The question addressed was at what share of In replaced by Ga the mean nearest-neighbour distance of ScInN2 (P2/m) would be 2.266 Å, with a tolerance of 0.006 Å. It was answered by a series of PET-MAD-S 1.6 calculations in UPET. Runs were possible only at the following settings: 0, 33.3, 66.7 and 100 %.

Starting at 66.7 %, the calculation gave a value of 2.194 Å.

The value was below the target. To establish the direction of change, a second run was made at 0 %, and it gave 2.264 Å.

The value was within the tolerance, so the search concluded after two runs.